Calculations with r2SCAN, run in VASP, were used to find the biaxial strain in the (001) plane that brings the mean nearest-neighbour distance of TiTaSn2O6 (Pmm2) to 2.002 Å, allowing a deviation of 0.002 Å. Calculations for this entry are available only at -1, 0, +1 and +2 %.

Starting at -1 %, the calculation gives 1.984 Å.
So far the result is too low. It is known that stretching a crystal usually moves its atoms apart, so 0 % is the natural next step, and it gives 1.991 Å.
A straight line through the last two runs reaches the target at about +1.6 %. The nearest available setting is +2 %, which gives 2.015 Å.
A linear estimate from the last two results puts the target near +0.9 %, so the next run is at +1 %, the closest setting available, and gives 2.003 Å.
With this the result falls inside the tolerance, so no further runs are needed.